Finding the biaxial strain in the (0001) plane at which AlGa2As3 (P3m1) reaches a given density

The problem is to find the biaxial strain in the (0001) plane at which the density of AlGa2As3 (P3m1) reaches 4.802 g/cm³, within 0.010 g/cm³. Calculations with PBEsol in GPAW are used to answer it. Only the settings -1.2, 0, +1.2 and +2.4 % may be used for runs. Intermediate values are not accessible.

A first calculation at +1.2 % gives a value of 4.620 g/cm³. Because stretching a crystal usually lowers its density, a result that is too low tells us on which side of the current setting to look. The next run uses 0 % and yields 4.707 g/cm³. Drawing a straight line through the two most recent points, we expect the target at roughly -1.3 %. The closest setting we can use is -1.2 %. It gives 4.796 g/cm³. This lies within the tolerance of the target, and the search ends here after three runs.